Using MEAM in LAMMPS 22 Jul 2025, we look for the share of Si replaced by C that brings the density of Si (diamond) to 3.2 g/cm³, with a tolerance of 0.1 g/cm³. The available settings are limited to 0, 12.5, 50 and 100 %.

Starting at 100 %, the result is 3.5 g/cm³. The first run already used a setting at one end of the range, and its result came out too high. That leaves only the settings on one side, so the next run uses 12.5 %, which gives 2.5 g/cm³. Drawing a straight line through the last two results, we expect the target near 74 %. We take the closest available setting, 50 %, and get 3.2 g/cm³. This lies within the tolerance around the target of 3.2 g/cm³, and the search stops after three runs.